For Ir3Te5Se (Cm), what biaxial strain in the (010) plane gives an in-plane stress of -1.35 GPa within 0.30 GPa? Calculations with PET-MAD-S 1.6, done in UPET, will tell us. Only a fixed set of settings is available for the runs, namely -1.6, -0.8, +0.8 and +1.6 %.

At +0.8 %, the starting point, the calculation yields 1.29 GPa.

The result so far is too high. Since more stretching needs more tensile stress, the next setting should lie on the side that corrects this, so we ran -1.6 %, which gave -2.99 GPa.

Assuming the result changes linearly through the last two runs, the target lies at about -0.68 %. Using the nearest possible setting, -0.8 %, we obtain -1.45 GPa.

This result meets the target within the tolerance, so we stopped the search at this point.